The question is which of 12 crystals of space group I-4m2 has a volume per atom of 25.23 Å³, within 0.40 Å³. The volume per atom is calculated with PET-OMAD-S in UPET 0.3.1, for one candidate at a time. The mean atomic mass is already known for all candidates. It is given in the table below.

```
candidate  mean atomic mass (u)
TiWO4                     49.28
YAlIn2N4                  50.19
TiWC                      81.24
In2BSb2P                  85.82
LaYV2O8                   38.14
ZrNbSi2O8                 30.69
SrZnPdSi2                 63.12
B3AsN2                    22.56
Ga5AsP4                   54.74
GaB2SbAs2                 60.49
Al2SbP2N                  41.95
TiMoN                     52.61
```

Earlier results for crystals of space group I-4m2 show that those with a higher mean atomic mass mostly have a larger volume per atom. This guides the choice. The search begins with YAlIn2N4, which gives 12.14 Å³. This falls short of the target. The next crystal, In2BSb2P, has a higher mean atomic mass of 85.82 u. Its result is 25.39 Å³. This is the crystal that was looked for. The search ends here.